### Density of Ga3Sb2As (I-4m2) as a function of strain along [001] under uniaxial stress

The aim is to find the strain along [001] under uniaxial stress at which the density of Ga3Sb2As (I-4m2) equals 5.511 g/cm³ to within 0.004 g/cm³. Calculations were performed with PBEsol in VASP 6.6.1. The computed settings are restricted to -2.4, -1.2, 0, +1.2 and +2.4 %.

At +1.2 %, the first calculation yields 5.474 g/cm³. The result is too low. The side of the next step is fixed by the fact that stretching a crystal usually lowers its density, and the run at -1.2 % gave 5.521 g/cm³. With the target between the values at -1.2 % and +1.2 %, the next setting is 0 %. The result is 5.499 g/cm³. The search ends without a setting within the tolerance. The target of 5.511 g/cm³ falls between the results at -1.2 % and 0 %, which are neighbours. Of these, -1.2 % comes closest with 5.521 g/cm³. A linear estimate puts the target at about -0.7 %.